At which biaxial strain in its plane does the mean nearest-neighbour distance of HfTeSe (single layer) reach 2.733 Å, within 0.002 Å? We answer this with calculations using PET-OMAD-S in UPET. Runs are available at 0, +1.2, +2.4 and +4.8 % and at no other settings.

A first calculation at 0 % yields 2.726 Å.
Our current value is too low. Because stretching a crystal usually moves its atoms apart, the next run uses +1.2 %, and the result is 2.733 Å.
That is within the tolerance, and no further runs are needed.